Using PET-OMat-S in UPET 0.3.1, we look through 12 crystals that contain palladium one by one for a mean nearest-neighbour distance of 2.8231 Å, within 0.0200 Å. Below, each candidate is listed with its known mean atomic mass.

```
candidate        structure  mean atomic mass (u)
LaPd2               P6/mmm                 117.2
CuPd3           Cu3Au type                  95.7
In4NiPd             P4/mmm                 104.1
MnCoNi2Pd2Pt2         Pmmm                 104.3
NiPdPt6Si8              Cm                  97.5
NiPd3Ir4Si5Ge3          Pm                  94.1
Fe3Co3NiPd2           P31m                  68.4
FeCo2PdB4               Pm                  40.4
ZnPd4Pb              P-6m2                 116.4
Ni5Pd2                C2/m                  72.3
Co2PdIrSi4              Pm                  66.1
Mn2Pd                P-3m1                  72.1
```

For crystals that contain palladium, previous results suggest that the mean nearest-neighbour distance is usually larger when the mean atomic mass is higher. This steers the search.

1. We start with NiPd3Ir4Si5Ge3, which gives 2.4317 Å.
2. This is below the target, so we move to a crystal with a higher mean atomic mass, namely LaPd2 (117.2 u), which gives 2.8341 Å.

This is the crystal we were looking for, so the search ends here.